Finding the pressure that gives HgPbTeSe (P4/mmm) the wanted mean nearest-neighbour distance

To find out which pressure brought the mean nearest-neighbour distance of HgPbTeSe (P4/mmm) to 2.909 Å (within 0.004 Å), I did a series of calculations in CP2K with PBEsol. Only the settings 0, 2, 4 and 6 GPa were available for runs, so I could not check anything in between.

My first run was at 0 GPa. It gave 2.985 Å. The result so far was too high, and pressure usually brings the atoms closer together. That pointed to 4 GPa as the next setting, which gave 2.932 Å. From a linear estimate based on the last two runs, the target lay at about 5.7 GPa. I used 6 GPa, the nearest setting available, and got 2.910 Å. With that run inside the tolerance, the search was complete after three runs.